For ZnGa4CdO8 (C2/m), the biaxial strain in the (001) plane is varied until the minimum direct gap reaches 0.784 eV within 0.004 eV. All runs use PBE in VASP 6.6.1. Calculations can be performed at -1, -0.5, 0, +0.5 and +1 % only.

The initial run is made at 0 % and gives 0.754 eV.

With one result too low and no direction known, the next run goes to -1 %. It gives 0.797 eV.

From the last two runs, a linear estimate places the target at about -0.70 %. At -0.5 %, the nearest setting available, the result is 0.777 eV.

Between -1 % and -0.5 % the result passes the target of 0.784 eV, but both values stay outside the tolerance and no further setting is available. The best result is 0.777 eV, at -0.5 %. A straight line through the two results reaches the target at about -0.68 %.